For YAl2InN4 (P-42m), the biaxial strain in the (110) plane is changed until the mean nearest-neighbour distance comes to 2.021 Å, within 0.001 Å. Method: PBE. Program: GPAW 26.7.0. Runs are available only at 0, +0.5, +1 and +1.5 %.

First run: 0 %, giving 2.014 Å.

The value is too low, and stretching a crystal usually moves its atoms apart. So +1 % comes next. It gives 2.021 Å. The run at +1 % gives 2.021 Å, which meets the target. Total: two runs.